Mean nearest-neighbour distance of NaY2FeO6 (R-3) as a function of strain along [0001] under uniaxial stress

The aim is to find the strain along [0001] under uniaxial stress at which the mean nearest-neighbour distance of NaY2FeO6 (R-3) reaches 1.9916 Å, within 0.0007 Å. Calculations with PET-OMat-S in UPET are used to answer this. Because the runs were restricted to -1.5, 0, +1.5 and +3 %, intermediate settings are not considered here.

The search begins at 0 %, where the result is 1.9959 Å. Given that stretching a crystal usually moves its atoms apart, and that the present value is too high, the setting -1.5 % follows. Its result is 1.9918 Å. This lies within the tolerance, and the search ends.